### Target formation energy among crystals that contain indium

The question is which of 12 crystals that contain indium reaches a formation energy of −0.80 eV/atom, within 0.02 eV/atom. I compute the candidates one by one with PET-OMAD-S in UPET.

Earlier calculations provide the volume per atom for each candidate, as follows.

```
candidate          volume per atom (Å³)
In2CdSnSb4 (Cm)                    34.4
InGeSbSe4 (I-4m2)                  24.7
GaIn3As3N (Pmm2)                   23.2
InTe (C2/m)                        29.9
In4Cu (Ccce)                       22.5
LuInCu2 (Heusler)                  16.9
RbBaInP2 (P-4m2)                   38.9
Sc6InSnB2 (Fm-3m)                  19.7
Al2InP2N (P3m1)                    18.6
Ga2InP3 (Cc)                       21.7
Sc2InBN4 (P3m1)                    12.6
Al2GaInSb4 (Pm)                    30.3
```

Earlier results for crystals that contain indium show that those with a larger volume per atom mostly have a higher formation energy. I used this to choose among the candidates.

My first calculation is for Al2GaInSb4 and gives −0.10 eV/atom.

To bring the value down, I pick LuInCu2, with a smaller volume per atom (16.9 Å³), and get −0.29 eV/atom.

The result is too high. I move to a smaller volume per atom and try Sc2InBN4 (12.6 Å³), which gives −0.79 eV/atom.

So this crystal is the one I was looking for, found after three runs.